Among 10 crystals of space group Cc, we look for a band gap of 1.21 eV, within 0.06 eV. One candidate at a time, PBEsol calculations in GPAW give the band gap.

For each candidate we already know the mean atomic mass, as listed below.

| candidate | mean atomic mass (u) |
|---|---|
| AlIn3S4 | 62.5 |
| AlAuSeS | 83.7 |
| Cu2SiS3 | 41.9 |
| Ga2Te3 | 104.4 |
| LiAgSe3C | 60.6 |
| ZrSnSe2S2 | 72.0 |
| GaAlAs2 | 61.6 |
| Al2Se3 | 58.2 |
| Be3Te2S | 52.4 |
| CdGeAsP | 72.7 |

The choice of candidates follows earlier results for crystals of space group Cc, in which those with a higher mean atomic mass mostly show a smaller band gap.

Our first calculation, for ZrSnSe2S2, yields 0.00 eV. Since the value is too low, we try Be3Te2S, which has a lower mean atomic mass (52.4 u). It gives 3.33 eV. A straight line through the last two results puts the target at a mean atomic mass of about 64.9 u. Of the crystals left, AlIn3S4 comes nearest, with 62.5 u. It gives 1.23 eV. The search therefore ends with this crystal as the one we are looking for.